Calculations with MACE-MPA-0, performed in MACE for one candidate at a time, are used to find which of 8 crystals of space group Cmmm that contain silicon has a maximum zone-centre phonon frequency without LO shift of 360.41 cm⁻¹ to within 3.00 cm⁻¹.

The mean nearest-neighbour distance of each candidate is known from earlier calculations and is listed below.

| candidate | mean nearest-neighbour distance (Å) |
|---|---|
| Ni5Si3 | 2.357 |
| NbSi | 2.588 |
| Ni3RuSi8 | 2.369 |
| TiSi | 2.607 |
| LaGdRu4Si4 | 2.562 |
| Ni3IrSi8 | 2.364 |
| ZrTiSi2 | 2.618 |
| TiSiO4 | 1.830 |

For crystals of space group Cmmm that contain silicon, earlier results indicate that the maximum zone-centre phonon frequency without LO shift is mostly lower where the mean nearest-neighbour distance is larger. This trend is used to choose the next candidate.

ZrTiSi2 is calculated first. Its maximum zone-centre phonon frequency without LO shift is 336.44 cm⁻¹.

The value is below the target. A smaller mean nearest-neighbour distance is therefore sought, and NbSi (2.588 Å) is calculated next, giving 331.47 cm⁻¹.

Contrary to expectation, the result for NbSi moves away from the target. Since the mean nearest-neighbour distance does not account for everything, the search is continued. Since the result is too low, the search moves to a smaller mean nearest-neighbour distance. The candidate LaGdRu4Si4, whose mean nearest-neighbour distance is 2.562 Å, gives 359.81 cm⁻¹.

The search among the crystals is therefore complete, with this crystal meeting the target of 360.41 cm⁻¹.